### Computational screening of crystals with the cubic perovskite structure that contain bromine by density

One at a time, 9 crystals with the cubic perovskite structure that contain bromine are calculated with r2SCAN in the unnamed code until one gives a density of 2.75 g/cm³ within 0.10 g/cm³.

The mean atomic mass of each candidate is already known and listed below.

| candidate | mean atomic mass (u) |
|---|---|
| CsPbBr3 | 115.96 |
| CsHgBr3 | 114.64 |
| KSrBr3 | 73.29 |
| TlCdBr3 | 111.30 |
| CsSnBr3 | 98.27 |
| BaTlBr3 | 116.28 |
| BaNaBr3 | 80.01 |
| RbSrBr3 | 82.56 |
| NaSrBr3 | 70.06 |

Earlier results for crystals with the cubic perovskite structure that contain bromine indicate that those with a higher mean atomic mass mostly have a higher density, which is used to guide the search. First in line is TlCdBr3, with a density of 5.67 g/cm³. Since the value is too high, NaSrBr3 is tried next, having a lower mean atomic mass of 70.06 u. It yields 2.79 g/cm³. Matching the target of 2.75 g/cm³, this crystal is the one sought, found after two runs.